Finding the biaxial strain in the (001) plane that gives Ge3Sn2 (Cm) a chosen mean nearest-neighbour distance

At which biaxial strain in the (001) plane does the mean nearest-neighbour distance of Ge3Sn2 (Cm) equal 2.5428 Å, within 0.0010 Å? Calculations with r2SCAN in VASP settle it. Settings are fixed in advance. They are 0, +0.75, +1.5 and +2.25 %, and runs are possible at these only.

The opening run uses 0 %. It yields 2.5354 Å. So far the result is too low. Since stretching a crystal usually moves its atoms apart, the search moves to +1.5 %. That run gives 2.5501 Å.

The last two runs define a straight line. It meets the target near +0.76 %. The run is made at +0.75 %, the nearest setting, and gives 2.5428 Å. The result meets the target of 2.5428 Å within the tolerance. The search stops after three runs.